Target: a lattice parameter c of 5.2128 Å for ZrHfO4 (P-4m2), within 0.0080 Å, reached by adjusting the pressure. Each run is a PET-OMat-S calculation in UPET. Calculations are possible at 0, 3, 6, 9 and 12 GPa and at no other setting.

The first run is made at 0 GPa. Result: 5.2631 Å. The value so far is too high. Since pressure usually shortens the lattice parameters, 3 GPa was run next. It gave 5.2165 Å. This is within the tolerance of the target, and the search ends.